The aim is a minimum direct gap of 2.782 eV (tolerance 0.008 eV) for NaCu3O2 (R-3m), to be reached by adjusting the pressure. All runs are carried out with VASP 6.6.1 at the HSE06 level. The geometries used here had been relaxed with PBEsol. No settings other than 0, 2.5, 5 and 10 GPa are available for runs.

The initial run is carried out at 10 GPa and gives 2.879 eV. At the outermost setting used in the first run, the value came out too high, which leaves only the settings on one side. Of these, 5 GPa is taken next and gives 2.822 eV. On a straight line through the last two results the target lies near 1.5 GPa. This is approximated by 2.5 GPa, which gives 2.777 eV. The tolerance is met, and no further runs are needed. In all, three runs were made.